### Band gap of SiGe5N8 (Pm) as a function of biaxial strain in the (010) plane

We search for the biaxial strain in the (010) plane that brings the band gap of SiGe5N8 (Pm) to 2.69 eV within 0.02 eV, using PBEsol in VASP 6.6.1. The setup permits calculations at -3, -2, -1 and 0 % and at no other settings.

We start at 0 % and obtain 2.51 eV.

The search opens at the extreme end of the range, and the result there is too low. That leaves settings on one side only. We run −1 % next and obtain 2.68 eV.

The result lies within the tolerance, which ends the search after two runs.